## Screening films that contain sulfur for a target ionisation energy

We seek a crystal with an ionisation energy of 5.363 eV, within 0.080 eV, among 11 films that contain sulfur. Each candidate is calculated in turn with r2SCAN, using VASP 6.6.1.

Earlier calculations give the mean nearest-neighbour distance of each candidate. The values are listed below.

```
candidate       crystal structure    film  mean nearest-neighbour distance (Å)
CdZnS2(110)                 I-42d   6.0 Å                                 2.33
Cu2SnS3(010)                   Cc  17.5 Å                                 2.30
Pb4TeSeS2(100)               C2/m   7.0 Å                                 2.77
MgZn4S5(11-20)                R3m   5.8 Å                                 2.28
MgPbS2(010)                  Pmmn  14.2 Å                                 2.66
Zr2HfS6(11-20)              P-3m1   9.4 Å                                 2.49
CdHg4S5(100)                 Imm2   8.3 Å                                 2.49
Sn2Pb3S5(010)                C2/m   8.8 Å                                 2.78
Zn2CdS3(100)               Cmc2_1  11.9 Å                                 2.32
ZnS(110)              zinc blende  11.4 Å                                 2.29
YTlS2(11-20)                 R-3m   5.9 Å                                 2.77
```

Earlier work on films that contain sulfur links the mean nearest-neighbour distance to the ionisation energy inversely. Where the mean nearest-neighbour distance is larger, the ionisation energy mostly falls. This guides the selection.

For the first candidate, ZnS(110), the ionisation energy is 6.322 eV. Too high a value calls for a larger mean nearest-neighbour distance. The candidate CdHg4S5(100), with 2.49 Å, is calculated next and gives 5.877 eV. The target lies below this value. The next crystal should have a larger mean nearest-neighbour distance, and Pb4TeSeS2(100), at 2.77 Å, is chosen. Its result is 5.353 eV. With this result the sought crystal is found. The search is complete.